We determine, through calculations with Stillinger-Weber in LAMMPS 22 Jul 2025, the share of Zn replaced by Cd at which the maximum zone-centre vibration frequency of Zn5TeS4 (I-4m2) equals 430.3 cm⁻¹ within 2.0 cm⁻¹. Only the settings 0, 40, 60 and 80 % were available for the calculations, and any answer must be drawn from them.

At 80 %, the initial run gives 427.5 cm⁻¹.

With the first run at a limit of the range and its value too low, the search could move in one direction only. It turned next to 60 %, and the result was 435.2 cm⁻¹. The search ended without a match. The target of 430.3 cm⁻¹ lies between the results for 60 % and 80 %, which are adjacent among the available settings, yet both miss it by more than the tolerance. The nearest result is 427.5 cm⁻¹, for 80 %, and linear interpolation places the target at about 73 %.